Using SIESTA 5.4.2 and vdW-DF-cx, we sought the biaxial strain in the (0001) plane at which the mean nearest-neighbour distance of TiMo3CN3 (P3m1) comes to 2.1651 Å, with a tolerance of 0.0010 Å. The calculations are limited to -1.6, -0.8, 0, +0.8 and +1.6 %.

A first calculation at 0 % yields 2.1521 Å.

+1.6 % is run next, because the value is too low and stretching a crystal usually moves its atoms apart. It gives 2.1651 Å.

The result is within tolerance, which ends the search after two runs.